The question here is at which pressure the longitudinal speed of sound of ZnO (zinc blende) reaches 5.94 km/s, within 0.01 km/s. I answered it with PBEsol calculations in VASP. We were limited to runs at 0, 1.5, 3 and 6 GPa.

I started at 0 GPa. This gives 5.89 km/s.
The first result, taken at the outermost setting, was under the target. The search can only move one way from there, so 3 GPa followed, giving 6.00 km/s.
I drew a straight line through the last two results. It meets the target at about 1.4 GPa. The nearest setting is 1.5 GPa, which gives 5.95 km/s.
This value is close enough to 5.94 km/s. No further runs are needed.

The next table summarizes the runs. Each row is one run, in the order it was made.

```
pressure (GPa)  longitudinal speed of sound (km/s)
0                                             5.89
3                                             6.00
1.5                                           5.95
```